We search for the strain along [001] under uniaxial stress that brings the maximum zone-centre phonon frequency without LO shift of Ba2HfO4 (I4/mmm) to 538 cm⁻¹ within 3 cm⁻¹, using PET-OMat-S in UPET. The setup permits calculations at -3, -2, -1 and 0 % and at no other settings.

A first calculation at 0 % returns 520 cm⁻¹. The search opens at the extreme end of the range, and the result there is too low. That leaves settings on one side only. We run -1 % next and obtain 539 cm⁻¹. The run at -1 % returns 539 cm⁻¹, which meets the target of 538 cm⁻¹. We stop after two runs.